### Determination of the biaxial strain in the (001) plane at which TiRh (P4/mmm) attains a prescribed mean nearest-neighbour distance

Calculations with SevenNet-0, performed in SevenNet, are used to find the biaxial strain in the (001) plane that brings the mean nearest-neighbour distance of TiRh (P4/mmm) to 2.701 Å within 0.001 Å. Runs are possible at 0, +1.2, +2.4 and +3.6 % only, and no other settings were considered.

The search is started at 0 %, which yields 2.712 Å.

A value that was too high was obtained at the extreme setting used first, so that only one side of the range was left to be searched. The calculation with +1.2 % gave 2.710 Å.

Since the last step was in the right direction but insufficient, the setting is moved on to +2.4 %, giving 2.706 Å.

Assuming a linear dependence between the last two points, the target would be reached at about +3.9 %. At +3.6 %, the nearest setting available, 2.701 Å is obtained.

The target value, 2.701 Å, is thus reached within the tolerance, and the search was stopped.